**Screening crystals that contain indium for a crystal with a given band gap**

Among 11 crystals that contain indium, we look for one with a band gap of 0.366 eV, to within 0.050 eV. Calculations use PBE in SIESTA 5.4.2, one candidate per run. These calculations start from structures that had already been relaxed with PBEsol. Here are the candidates with their known mean atomic masses:

```
candidate     structure  mean atomic mass (u)
In2O3              Pnma                  55.5
Ga4In4SbAs7        Amm2                  86.5
Sc2Al2InN5          R3m                  32.9
Al5InAs3P3           P1                  47.3
Ga3InSbAs2P        Pmm2                  78.3
ScInN2             Cmmm                  46.9
Mn3In2Ru3C2        P4mm                  72.2
ScInCd3O6           R3m                  53.9
GaIn5N6            P3m1                  60.7
Ba2MnIn2O6       I4/mmm                  59.6
Ga5In2Sb5As2         Cm                  95.5
```

For crystals that contain indium, earlier results show that the band gap is mostly smaller where the mean atomic mass is higher. We let this guide the search. For ScInCd3O6, the first crystal calculated, the band gap is 0.636 eV. That result is too high, so a crystal with a higher mean atomic mass comes next: GaIn5N6, whose mean atomic mass is 60.7 u. It gives 0.000 eV. Following a straight line through the last two points, we look for a mean atomic mass near 56.8 u. That leads to In2O3 (55.5 u), with a result of 0.350 eV. That matches the target within the tolerance. This crystal is the one we were looking for.